# The biaxial strain in the (0001) plane at which BN (P6_3/mmc) reaches the wanted minimum direct gap

For BN (P6_3/mmc), we want a minimum direct gap of 5.36 eV (within 0.03 eV) and ask which biaxial strain in the (0001) plane gives it. Calculations with G0W0@PBEsol in VASP were used to find out. The structures we used were relaxed beforehand with a different method, r2SCAN+rVV10. Only the settings -4.5, -3, -1.5 and 0 % were possible for the runs.

At 0 %, the result is 5.14 eV. The value from the first run, at the extreme setting, was too low. With only one direction left to go, we moved on to −1.5 %. This run gave 5.29 eV.

Since the last step helped but did not reach the target, we continued to −4.5 %, which gives 5.59 eV. With the target between the values at −4.5 % and −1.5 %, the obvious next step is −3 %, which lies in between: 5.45 eV. So the search ends without a match. The results for the neighbouring settings −3 % and −1.5 % bracket 5.36 eV, but both are outside the tolerance. We report −1.5 %, which is closest with 5.29 eV. A straight-line estimate between the two gives about −2.2 %.